**Finding a target maximum atomic spin moment among films with (001) faces that contain nickel**

Among 12 films with (001) faces that contain nickel, the search looks for one with a maximum atomic spin moment of 3.10 μB (within 0.09 μB). Each candidate is calculated separately with r2SCAN in VASP. All crystal structures in this set come from an earlier relaxation with PBEsol. Listed below is the density of states near the Fermi level for each candidate, known from calculations carried out earlier.

```
candidate        crystal structure                     film  DOS within 0.2 eV of the Fermi level (states/eV per atom)
Ni2PdPt(001)                     –   9 Å, Pt at the surface                                                        0.8
Co2NiCu2(001)                 Immm                    6.2 Å                                                        1.0
Ni(001)                        fcc                   12.1 Å                                                        1.3
FeNi2Ru(001)                     –   8 Å, Ru at the surface                                                        0.9
FeNi2(001)                    P2/m                   18.1 Å                                                        0.8
Fe3NiB4(001)                     –   8 Å, Ni at the surface                                                        0.4
Co3Ni2Pt(001)                    –  10 Å, Co at the surface                                                        0.9
FeCo2Ni2Pt(001)                  –  10 Å, Fe at the surface                                                        0.8
CoNi4(001)                    C2/m                   15.7 Å                                                        1.2
Co4Ni(001)                    Immm                   18.3 Å                                                        0.9
NiPd(001)                     C2/m                   13.0 Å                                                        1.0
NiPd3(001)                    C2/c                    6.6 Å                                                        1.0
```

Within films with (001) faces that contain nickel, previous results show an opposite trend between the two properties: as the density of states near the Fermi level increases, the maximum atomic spin moment mostly decreases. The next candidate is chosen with this in mind. First, CoNi4(001) is calculated. Its maximum atomic spin moment is 1.90 μB. To bring the result up, the search picks a crystal with a lower density of states near the Fermi level: FeNi2Ru(001) (0.9 states/eV per atom). It gives 2.93 μB. That is below the target. The next candidate therefore has a lower density of states near the Fermi level: FeNi2(001), at 0.8 states/eV per atom, which gives 3.10 μB. At 3.10 μB, the value for FeNi2(001) is close enough to 3.10 μB, and the search stops after three runs.